The aim is to find which of 9 crystals of space group Cmmm that contain sulfur has a shear modulus of 50.2 GPa to within 0.3 GPa. Candidates are taken one at a time and calculated with PET-OMat-S in UPET. The candidates and their formation energy, as known from earlier calculations, are these:

| candidate | formation energy (eV/atom) |
|---|---|
| Cd3SnS4 | -0.48 |
| SnPb3S4 | -0.52 |
| CaSnS2 | -1.28 |
| TiRuS4 | -0.66 |
| RuSiS4 | -0.24 |
| VSnS4 | -0.42 |
| Ge3SnS4 | -0.25 |
| MoSnS4 | -0.27 |
| TiNbS4 | -1.01 |

Earlier results for crystals of space group Cmmm that contain sulfur show that those with a higher formation energy mostly also have a higher shear modulus. We used this to guide the choice of candidates.

The first candidate is TiNbS4, and its shear modulus comes out as 26.6 GPa. Too low, so we move to a higher formation energy. The candidate Ge3SnS4 has -0.25 eV/atom and gives 33.0 GPa. To bring the value up, we take RuSiS4, which has a higher formation energy (-0.24 eV/atom). This gives 50.1 GPa. This crystal therefore meets the requirement, which completes the search after three runs.